Question: at what biaxial strain in the (001) plane does the mean nearest-neighbour distance of Nd2Ir2O7 (Fd-3m) reach 2.1185 Å, within 0.0010 Å? I answered this with SevenNet-l3i5 calculations in SevenNet. The setting can only take the values 0, +1.5, +3 and +4.5 %.

I began at +4.5 % and got 2.1275 Å.

The value so far is too high. Since stretching a crystal usually moves its atoms apart, the next setting to try is +3 %, which gives 2.1189 Å.

That is within the tolerance of the target, so the search stops here after two runs.